For LiI (rock salt), the pressure is varied until the Debye temperature comes to 244 K, within 3 K. The calculations use PBEsol in VASP 6.6.1. The choice of setting is restricted to 0, 1.5, 3 and 6 GPa.

Run 1, at 0 GPa: 209 K.

Because the first run sat at the edge of the range and its value was too low, the search can only move in one direction. 1.5 GPa is next and yields 229 K.

A linear estimate from the last two runs puts the target near 2.6 GPa. The next run is at 3 GPa, the closest setting available, and gives 246 K.

This is within the tolerance, and the search ends after three runs.